At which pressure does the Young's modulus of NbB2 (P6/mmm) reach 554.6 GPa, within 2.0 GPa? We answer this with PBEsol calculations in VASP. We pick the answer from 0, 2, 4, 6 and 8 GPa, because those are the only settings we can run.

Our first run uses 0 GPa and returns 531.4 GPa. Our first run sits at an extreme setting, and its value comes out too low. Only settings on one side remain, so we try 4 GPa next, which gives 553.7 GPa. This meets the target of 554.6 GPa within the tolerance, which ends the search after two runs.